Which of the crystals that contain antimony has the required formation energy?

The task is to find, among 11 crystals that contain antimony, a crystal whose formation energy is −0.0839 eV/atom within 0.0100 eV/atom. Each candidate is calculated in turn with vdW-DF3-opt1, using Quantum ESPRESSO. For every candidate the mean atomic mass is known beforehand, as listed here.

```
candidate,mean atomic mass (u)
GeSb2Te4 (I-4m2),118
GeSb2S4 (I-4m2),63
AlB2SbP2 (P3m1),39
Ge2Sb2Te5 (P-3m1),114
GaIn6Sb7 (R3),115
GeSb2Se4 (I-4m2),90
InB2SbP2 (P3m1),53
GaB2SbP2 (P3m1),46
BiSbTeSe2 (Cm),123
SbTeI (P3m1),125
AlIn6Sb7 (R3),112
```

Earlier results for crystals that contain antimony show that those with a higher mean atomic mass mostly have a lower formation energy. We use this to guide the choice. Starting with InB2SbP2, the calculation gives 0.2293 eV/atom. The result is above the target. The next candidate should have a higher mean atomic mass, and Ge2Sb2Te5, at 114 u, gives −0.0944 eV/atom. The straight line through the last pair of results reaches the target at a mean atomic mass of about 112 u. We therefore take AlIn6Sb7, whose mean atomic mass is 112 u, and find −0.0873 eV/atom. That matches the target of −0.0839 eV/atom, so this crystal is the one sought.